For AlAsO4 (I-4), the volume per atom should be 16.42 Å³, within 0.03 Å³. Which biaxial strain in the (001) plane gives this? PBE calculations in CP2K are used to find out. We can run the calculation at -1.6, -0.8, 0, +0.8 and +1.6 % only.

The calculation at 0 % comes first. It gives 16.60 Å³. The current value is too high. Physics tells us that stretching a crystal usually gives it more volume. This points to -1.6 %, which gives 16.27 Å³. From the last two runs, a straight line puts the target at about -0.87 %. The nearest setting is -0.8 %. There we get 16.44 Å³. That is close enough. The search took three runs.